# Search over biaxial strain in the (100) plane for a target strain normal to the plane in W2Mo2SeS7 (Cm)

At which biaxial strain in the (100) plane does the strain normal to the plane of W2Mo2SeS7 (Cm) come to 0.5 %, within 0.1 %? PET-OMat-S+D3(BJ) calculations in UPET were used to find out. Runs were possible only at -2.4, -1.2, +1.2 and +2.4 %.

A first calculation at -2.4 % returned 1.1 %.

The last result was too high. The next setting, -1.2 %, was chosen on the side indicated by the fact that a crystal that is stretched in a plane usually gets thinner across it. It gave 0.5 %. The tolerance was met, and the search ended here.